The task is to pick, from 15 point defects in crystals that contain aluminium, the one whose defect formation energy is -1.873 eV within 0.400 eV. We work through the candidates one by one, using PBEsol in Quantum ESPRESSO. The following table collects the outward shift of the neighbours of each candidate from earlier calculations.

\begin{tabular}{lrrr}
\hline
candidate & crystal structure & defect & mean outward shift of neighbours (Å) \\
\hline
ScAlCdO4 & R3m & Cd vacancy, cell of 27 atoms & 0.05 \\
ScAlInN3 & P3m1 & Al-on-In antisite, cell of 24 atoms & -0.12 \\
Al3B5N8 & Cm & B-on-Al antisite (site 2 of 3), cell of 32 atoms & -0.15 \\
AlGaIn2O6 & Cm & Al-on-In antisite (7-fold site), cell of 30 atoms & -0.12 \\
Sr3AlO & Pm-3m & Al vacancy, cell of 39 atoms & 0.08 \\
Al2AsP & R3m & Al-on-P antisite, +4.5\% biaxial strain in the (0001) plane, cell of 28 atoms & 0.16 \\
GaAl3N4 & Pm-3m & N vacancy (next to 6 Al), cell of 31 atoms & 0.03 \\
YScAl2In2N6 & P3m1 & Al vacancy (site 2 of 2), cell of 35 atoms & 0.17 \\
AlIr & CsCl type & Ir-on-Al antisite, cell of 32 atoms & 0.05 \\
Ti3AlN4 & P-43m & Al vacancy, cell of 31 atoms & 0.28 \\
Al3Ga2P5 & Imm2 & Ga-on-Al antisite (site 2 of 2), cell of 30 atoms & 0.00 \\
Al3Ga3In2N8 & Pm & Al-on-Ga antisite (site 1 of 3), cell of 32 atoms & -0.04 \\
YScAl2N4 & P2/m & Y vacancy, cell of 31 atoms & 0.04 \\
AlGaPN & Pmm2 & Ga-on-Al antisite, cell of 32 atoms & 0.04 \\
MgTiAlInN4 & P3m1 & Mg vacancy, cell of 31 atoms & 0.03 \\
\hline
\end{tabular}

Earlier results tell us something helpful about point defects in crystals that contain aluminium: those with a larger outward shift of the neighbours mostly have a higher defect formation energy. We let this guide the search.

To begin, we take the Ga-on-Al antisite in Al3Ga2P5, which gives 0.337 eV. The result is above the target. Following the rule of thumb, we move to a smaller outward shift of the neighbours and choose the Al-on-Ga antisite in Al3Ga3In2N8 (-0.04 Å), which gives -1.676 eV. This crystal matches the target closely enough, and the search is complete.